## Matching a target minimum direct gap within a set of crystals that contain gallium

Which of 10 crystals that contain gallium has a minimum direct gap of 3.13 eV, within 0.10 eV? To answer this, we run LAK calculations in VASP, one candidate at a time. Before these calculations, we relax the crystal structures with PBE.

The table below lists the known mean atomic mass of each candidate.

| candidate | mean atomic mass (u) |
|---|---|
| Al2Ga2SbAs3 (R3m) | 67 |
| Ga2AsP (R3m) | 61 |
| Ga2InN3 (Imm2) | 49 |
| Al3GaSb2P2 (R3m) | 57 |
| Al3GaIn4N8 (Cm) | 45 |
| GaN (zinc blende) | 42 |
| Ga4SbAs2P (P-42m) | 73 |
| Al2Ga3Sb5 (I-4m2) | 87 |
| LuAlGa2O6 (Cm) | 44 |
| GaInP2 (Pmc2_1) | 62 |

Among crystals that contain gallium, a higher mean atomic mass mostly goes with a smaller minimum direct gap, according to earlier results. This guides which candidate I pick next. Our first calculation treats LuAlGa2O6 and gives a minimum direct gap of 3.56 eV. Since the last value is too high, the next candidate is Ga2InN3, with a higher mean atomic mass of 49 u. We obtain 1.26 eV. From a linear estimate based on the last two results, we expect the target near a mean atomic mass of 45 u. The nearest remaining candidate is Al3GaIn4N8, at 45 u, which yields 1.40 eV. For the target of 3.13 eV, the rule and the results so far narrow the mean atomic mass to the range between 44 u and 45 u. None of the remaining candidates lies in that range, so the search finds no crystal. LuAlGa2O6's value of 3.56 eV is the closest I obtain.